To determine at which share of Al replaced by In the mean nearest-neighbour distance of Sc5Al3N8 (Cmm2) comes to 2.1162 Å (within 0.0060 Å), we performed a series of PBEsol calculations with VASP. Runs can be carried out only at 0, 33.3, 66.7 and 100 %, with no intermediate settings.

The search starts at 33.3 % with a result of 2.1569 Å. Being too high, this value called for a second run to establish the direction, and at 0 % we find 2.1138 Å. The run at 0 % gives 2.1138 Å and thus meets the target, which completes the search after two runs. By interpolating between the calculated points, we estimate that exactly 2.1162 Å is reached near 1.9 %.